At which biaxial strain in the (001) plane does the volume per atom of TiAlNi4 (F-43m) come to 12.118 Å³, to within 0.010 Å³? We answer this question with MEAM calculations in LAMMPS. The search is restricted to the settings at which runs can be performed, namely -2.4, -1.6, -0.8 and 0 %.

The first run, at 0 %, gives 12.282 Å³.

As the value found so far is too high and stretching a crystal usually gives it more volume, the search continues with -0.8 %. The result at this setting is 12.199 Å³.

A straight line through the last two runs reaches the target at about -1.58 %. The nearest available setting is -1.6 %, which gives 12.116 Å³.

The result therefore meets the target within the tolerance. In total, three runs were needed.